Using PBE in GPAW, we search for the thickness of a film with (10-10) faces at which the density of states near the Fermi level of GaSn (NiAs type) equals 0.434 states/eV per atom, give or take 0.010 states/eV per atom. Since calculations could be done at 3.8, 7.6, 11.5 and 15.3 Å only, the question must be answered among these values.

The first run, at 15.3 Å, gives 0.398 states/eV per atom.

Too low at the outermost setting: the remaining candidates all lie on one side. Moving to 11.5 Å, we obtain 0.429 states/eV per atom. That is close enough to 0.434 states/eV per atom, and the search stops after two runs.